Here 11 crystals that contain magnesium are searched for a minimum direct gap of 3.41 eV, within 0.10 eV. HSE06@PBE runs in GPAW take them one after another. Geometries were taken from r2SCAN relaxations done before these calculations. Already at hand is the mean atomic mass of every candidate:

```
candidate        structure  mean atomic mass (u)
MgBe2P2              P-3m1                 20.86
MgS2                  R-3m                 29.48
Mg2CdWO6              Imm2                 44.09
CaMg2As2             P-3m1                 47.71
MgSO4                 Cmcm                 20.06
MgZnGe2O6               Cm                 33.09
Mg2ZnO3              P-3m1                 27.00
MgO            zinc blende                 20.15
MgZnGa4O8            F-43m                 35.47
Mg2SeS                P3m1                 39.91
MgZn2CdTe2Se2         Cmm2                 85.08
```

The choice rests on earlier results for crystals that contain magnesium. There, the minimum direct gap is mostly smaller where the mean atomic mass is higher.

First up: MgSO4. Result: 7.99 eV. To bring the value down, the next candidate has a higher mean atomic mass: MgZn2CdTe2Se2 (85.08 u). It returns 1.72 eV. To bring the value up, the next candidate has a lower mean atomic mass: CaMg2As2 (47.71 u). It returns 2.40 eV. Too low. A crystal with a lower mean atomic mass comes next: MgZnGa4O8, at 35.47 u. It gives 4.75 eV. A straight line through the last two results puts the target at a mean atomic mass of about 42.45 u. Closest among those left is Mg2CdWO6 (44.09 u), which gives 3.44 eV. The search ends here, after five runs. This crystal is the one sought.